Here we search for the isotropic strain that gives ZnO (wurtzite) a pressure of 26.38 GPa, within 0.80 GPa. Each run is a calculation with PBE in the unnamed code. The available settings are -5.03, -4.77, -2.94, -0.75 and +0.15 %, and runs can only be done at these values.

We start at -5.03 % and get 28.20 GPa.

Our result is too high, so we need to move the setting. We know that compressing the lattice raises the pressure. That points us to -4.77 %, which gives 26.23 GPa. This falls within the tolerance, so the search is finished.